To find which of 13 crystals of four elements came to a transverse speed of sound of 3.245 km/s, within 0.080 km/s, candidates were calculated singly in MACE with MACE-MPA-0. Below, the already known mean atomic mass is listed for every candidate.

| candidate | structure | mean atomic mass (u) |
|---|---|---|
| TiSiN2O | Cm | 24 |
| BaSr2Ta3O9 | P4/mmm | 67 |
| TiTa2Co8Mo | P3m1 | 81 |
| CdGe2SnO7 | C2 | 44 |
| AlInSbN | R3m | 69 |
| Mn2GaCo4Si | R-3m | 55 |
| Si4Ge4SnPb3 | Cm | 95 |
| TiRu2BiO6 | R3 | 55 |
| Ge3SnTe2Se2 | C2/m | 94 |
| Zr3Al3Cu2Rh | P-62m | 65 |
| Sn2BiSb3Te8 | Pm | 131 |
| In4SbAsN2 | P3m1 | 85 |
| La2TiPbO6 | R-3 | 63 |

Earlier results for crystals of four elements showed that those with a higher mean atomic mass mostly had a lower transverse speed of sound, and this guided the choice of candidates.

1. The search began with In4SbAsN2, which gave 1.445 km/s.
2. A candidate with a lower mean atomic mass was needed because the result was too low. TiSiN2O, with 24 u, gave 4.326 km/s.
3. The straight line through the last two points reached the target at a mean atomic mass near 47 u. The next candidate was therefore CdGe2SnO7, whose mean atomic mass is 44 u. It gave 2.759 km/s.

After three runs, the search ended without a match. The results so far and the rule that guided the search placed the mean atomic mass of the wanted crystal between 24 u and 44 u, but none of the untried candidates fell in that range. The closest result was that of CdGe2SnO7, at 2.759 km/s.